**Adjusting the pressure to obtain a chosen volume per atom for K3AuO (Pm-3m)**

At which pressure does the volume per atom of K3AuO (Pm-3m) come to 25.4 Å³, within 0.2 Å³? This is determined here by calculations with PBEsol, carried out in VASP. Runs can be performed at 0, 1.5, 3 and 4.5 GPa, and at no settings in between.

The search begins at 1.5 GPa, with a result of 26.5 Å³. At this point the result is too high. It is known that pressure lowers the volume per atom. This points the search toward 4.5 GPa, where the value is 24.3 Å³. A linear estimate from the last two results places the target near 3.0 GPa, so the next run is at 3 GPa, the closest available setting. It yields 25.3 Å³. Since this falls within the tolerance, the search is finished.